Screening crystals of four elements by Young's modulus

Target: a Young's modulus of 228.6 GPa, within 8.0 GPa. Candidates: 12 crystals of four elements. Method: SevenNet-l3i5+D3(BJ) in SevenNet 0.13.0, one calculation per candidate.

Here is the formation energy for each candidate, taken from earlier calculations.

| candidate | structure | formation energy (eV/atom) |
|---|---|---|
| LaYI2O2 | Imma | -2.9550 |
| Sr2ScTaO6 | P4/mmm | -3.2273 |
| Na3Li3CdBr8 | C2/m | -1.6160 |
| Ba3SrSn4O8 | P1 | -2.0952 |
| Li4TaNb3O12 | R3 | -2.5731 |
| In2Cu2Se3S | C2 | -0.4238 |
| MnBi2Te2Se2 | R-3m | -0.3349 |
| AlGaIn2O6 | P-6m2 | -2.0730 |
| Ca4Hf3SnO12 | P-1 | -3.2233 |
| Ba2ZrPbO6 | P4/mmm | -2.5567 |
| Cd3HgTe2Se2 | P3m1 | -0.3715 |
| GaIn3Se3S | Cm | -0.5243 |

In earlier results for crystals of four elements, a lower Young's modulus mostly came with a higher formation energy, so the formation energy serves as a guide. The search opens with Li4TaNb3O12, and the result is 132.2 GPa. The result is below the target. Moving to a lower formation energy, we try Sr2ScTaO6 (-3.2273 eV/atom), which gives 222.8 GPa. That matches 228.6 GPa closely enough, so this crystal is the one.